Using MACE 0.3.16 with MACE-MPA-0, we search for the biaxial strain in the (0001) plane at which the volume per atom of SrGaSnH (P3m1) equals 21.92 Å³ within 0.03 Å³. The set of available settings is limited to -0.8, 0, +0.8 and +1.6 %.

Starting at −0.8 %, we obtain 21.74 Å³. The value so far is too low. Since stretching a crystal usually gives it more volume, the next setting should be +0.8 %, which gives 22.11 Å³. A linear estimate from the last two runs puts the target at about −0.02 %. The nearest setting we can use is 0 %, giving 21.92 Å³. That is within the tolerance, so the search finishes after three runs.